The aim was a volume per atom of 10.47 Å³ for TaVN2 (P-6), with a tolerance of 0.01 Å³, reached by varying the strain along [0001] under uniaxial stress. All runs were done in GPAW 26.7.0 at the PBE level. Runs were available for -0.75, 0, +0.75 and +1.5 %, and only for these.

The search began at +1.5 %, which gave 10.57 Å³. +0.75 % was run next and gave 10.52 Å³. It lay on the side indicated by physics, since stretching a crystal usually gives it more volume and the value so far had been too high. From the last two runs, a linear estimate placed the target near 0.00 %. Since 0 % was the closest available setting, it was used, giving 10.47 Å³. This was within the tolerance, and the search ended after three runs.